In search of the right strain along [001] under uniaxial stress: the density of Sr2NiWO6 (I4/m)

At which strain along [001] under uniaxial stress does the density of Sr2NiWO6 (I4/m) come to 7.13 g/cm³, within 0.01 g/cm³? I tried to answer this with PBEsol calculations in VASP 6.6.1. I could only run the calculations at -2, -1, 0, +1 and +2 %, so the answer has to come from those settings.

I started at −1 % and got 7.10 g/cm³. So far the value was too low. It is well established that stretching a crystal usually lowers its density, so the next setting to try was −2 %, and it gave 7.13 g/cm³. Since this is within the tolerance, there was no need for another run.